Our question is which of 13 crystals that contain selenium has a density of states near the Fermi level equal to 0.46 states/eV per atom, within a tolerance of 0.02 states/eV per atom. We answer it by calculating one candidate at a time, with PBE in FLEUR. These calculations start from crystal structures that had been relaxed with PBEsol.

We already know the mean atomic mass of all candidates. It is listed below.

```
candidate,structure,mean atomic mass (u)
AgSe3,P4/mmm,86
LuSe,rock salt,127
Cr2SeO,R-3m,50
CrFeSe2,P-3m1,66
PdSe,rock salt,93
SnSe,NiAs type,99
AuBiSeO,R3m,125
V2PSe,P-6m2,53
CoSe,NiAs type,69
ZnPd5Se,P4/mmm,97
Hg2TeSe,P4/mmm,152
Cd2TeSe,R-3m,108
Ni3Se2,R32,67
```

It helps to know a trend seen in earlier results for crystals that contain selenium: a higher mean atomic mass usually comes with a lower density of states near the Fermi level. We rely on this trend when picking candidates. Our starting candidate is CoSe, whose density of states near the Fermi level is found to be 0.91 states/eV per atom. We are above the target, so we look for a higher mean atomic mass. The choice falls on LuSe, with 127 u, which gives 0.46 states/eV per atom. Its value matches the target of 0.46 states/eV per atom within the tolerance, so this crystal is the one we sought.